## Search over biaxial strain in the (001) plane for a chosen in-plane stress of TiWO5 (Pmn2_1)

The target was an in-plane stress of 3.910 GPa for TiWO5 (Pmn2_1), within 0.500 GPa, reached by varying the biaxial strain in the (001) plane. The calculations used PET-OMat-S in UPET. Runs were possible only at -1.6, -0.8, +0.8 and +1.6 %.

At +0.8 %, the first run gave 2.330 GPa. The value so far was too low. Since more stretching needs more tensile stress, the next run used +1.6 %, which gave 4.254 GPa. The tolerance was met at this point, and the search for 3.910 GPa was complete. Between the runs, 3.910 GPa itself corresponded to about +1.457 %, by interpolation.